Find one of 12 films with (11-20) faces whose ionisation energy is 5.366 eV, within 0.040 eV. You compute the candidates one after another using revTPSS in VASP. The crystal structures were relaxed with r2SCAN before these calculations. Earlier calculations give the band gap for every candidate. We collect these values in the following table.

```
candidate,crystal structure,film,band gap (eV)
MgScGaO4(11-20),R3m,4.9 Å,3.18
MgHgTe2(11-20),R3m,4.6 Å,2.12
Al4SbAsP2(11-20),R3m,10.1 Å,0.47
ScAl2InN4(11-20),P3m1,8.3 Å,1.54
Al5SbAs3P(11-20),R3m,8.1 Å,1.00
HgCdTe2(11-20),R3m,9.4 Å,1.10
AgHF2(11-20),R-3m,5.5 Å,2.17
CdSe(11-20),wurtzite,4.3 Å,2.36
AlInSbP(11-20),R3m,4.3 Å,1.75
B3SbAs2(11-20),P3m1,7.0 Å,0.35
AlP(11-20),wurtzite,15.4 Å,1.93
LiBC(11-20),P6_3/mmc,8.2 Å,1.27
```

The choice follows a trend from earlier results for films with (11-20) faces. Where the band gap is larger, the ionisation energy is mostly higher as well.

MgHgTe2(11-20) comes first, with an ionisation energy of 5.530 eV. To bring the value down, you take AlInSbP(11-20), with a smaller band gap (1.75 eV), and obtain 5.362 eV. The value is close enough to 5.366 eV, so this crystal is the answer.